# Finding the biaxial strain in the (001) plane at which Rb2Pd3Se4 (Fddd) reaches a given in-plane stress

The task is to determine at which biaxial strain in the (001) plane the in-plane stress of Rb2Pd3Se4 (Fddd) comes to 0.4 GPa within 0.1 GPa. Each run is a PBEsol calculation in Quantum ESPRESSO 7.5. In this exercise the calculations can be carried out only at the settings -1.5, -0.75, +0.75 and +1.5 %, so the answer must be chosen from among these values.

Starting at +1.5 %, we find 0.9 GPa.
So far the value is too high. Since more stretching needs more tensile stress, the next setting should lie on the side that corrects this, and we therefore try +0.75 %, which gives 0.4 GPa.
The result is within the tolerance of the target, so we stop here, having made two runs.